For Sn3Pb3Te5S (Pmmm), the question is which strain along [001] under uniaxial stress yields a volume per atom of 31.167 Å³, within 0.009 Å³. The answer is sought through PET-OMAD-S calculations performed with UPET. The admissible settings are limited to -0.75, 0, +0.75 and +1.5 %.

At 0 %, the initial calculation yields 31.108 Å³. At this stage the result is too low. It is known that stretching a crystal usually gives it more volume. The search therefore moves to +1.5 %, where the value is 31.221 Å³.

A straight line through the last two runs reaches the target at about +0.78 %. The nearest available setting, +0.75 %, gives 31.167 Å³. The target is thereby reached within the tolerance, which ends the search after a total of three runs.